Calculations with MACE-MPA-0 in MACE 0.3.16 were made, one candidate at a time, to find which of 9 crystals that contain scandium had a Young's modulus of 328 GPa within 9 GPa. Values of the volume per atom from earlier calculations are given below for all candidates.

```
candidate             volume per atom (Å³)
ScGaBi2O6 (R3)                      13.477
Sc5InN6 (C2/m)                      11.691
Sc2N (I4_1/amd)                     15.834
Sc5GaN6 (C2/m)                      11.222
Sc5AlN6 (C2/m)                      11.044
Sc3PO7 (R3m)                        13.491
Sc3Zn2InO8 (Cm)                     12.877
ScNbO2 (R-3m)                       11.317
Sc2Al4FeGe2 (I4/mmm)                17.156
```

The choice was guided by earlier results for crystals that contain scandium, in which a larger volume per atom mostly went with a lower Young's modulus.

The search began with Sc3PO7, which gave 93 GPa. The result was too low. Next came Sc5AlN6, with a smaller volume per atom of 11.044 Å³, which gave 367 GPa. A straight line through the last two results put the target at a volume per atom of about 11.392 Å³. Of the candidates left, ScNbO2 came nearest, at 11.317 Å³, and gave 257 GPa. Being too low, the result pointed to a smaller volume per atom. Sc5GaN6 (11.222 Å³) was calculated next and gave 330 GPa. This one fell within the tolerance and was taken as the result of the search for 328 GPa.